This record follows a search for the strain along [0001] under uniaxial stress that brings the volume per atom of Sc4AlGeC2 (P-6m2) to 17.093 Å³, within 0.040 Å³. All runs used PBE in VASP 6.6.1. Results can be looked up for the settings -3, -1.5, 0, +1.5 and +3 %, but not for any intermediate setting.

Starting at 0 %, we obtain 17.288 Å³. The value so far is too high. Since stretching a crystal usually gives it more volume, the next run moves to −3 %, which gives 16.945 Å³. A linear estimate from the last two runs puts the target near −1.7 %. We use the closest available setting, −1.5 %, and get 17.110 Å³. The result lies within the tolerance, and no further runs are needed.

The following table gathers the runs discussed above and keeps the order in which they were made.

| strain (%) | volume per atom (Å³) |
|---|---|
| 0 | 17.288 |
| −3 | 16.945 |
| −1.5 | 17.110 |